To answer at which shear strain between [100] and [001] the mean nearest-neighbour distance of Zn2NiPd (Pmmm) reaches 2.5169 Å within 0.0010 Å, runs with r2SCAN in the unnamed plane-wave code are carried out. Only the settings 0, +1.2, +2.4 and +3.6 % were available for the runs.

A first run is made at 0 % and gives 2.5362 Å. A value that is too high at an end of the range leaves just one direction to go. So the search moves to +2.4 %. This run gives 2.5175 Å. With this value inside the tolerance, the search is complete after two runs.